## The strain along [0001] under uniaxial stress that gives MgCdSn2O6 (R3) a chosen density

The search varies the strain along [0001] under uniaxial stress until the density of MgCdSn2O6 (R3) matches 6.289 g/cm³ within 0.010 g/cm³, using PBEsol in VASP 6.6.1. Runs are possible at 0, +1.5, +3 and +4.5 % only.

At +3 %, the first calculation gives 6.321 g/cm³.

The current value is too high. It is known that stretching a crystal usually lowers its density. This points the search to +4.5 %, and the run there gives 6.265 g/cm³.

No available setting meets the target of 6.289 g/cm³. It lies between the results for the neighbouring settings +3 % and +4.5 %, neither of which comes close enough. The nearer one, +4.5 %, gives 6.265 g/cm³, and linear interpolation places the target near +3.9 %.